Using PBEsol in VASP 6.6.1, we calculate the strain normal to the plane of ZrHfO4 (P-4m2) at several settings of the biaxial strain in the (110) plane, looking for the one that gives -0.7 % within 0.1 %. Runs are available at -1.6, -0.8, +0.8 and +1.6 % and at no other settings.

We start at -1.6 % and get 0.7 %. Our current value is too high. Because a crystal that is stretched in a plane usually gets thinner across it, the next run uses -0.8 %, and the result is 0.3 %.

That was a step the right way but too small. Going on to +1.6 % gives -0.7 %. This lies within the tolerance, so we are done.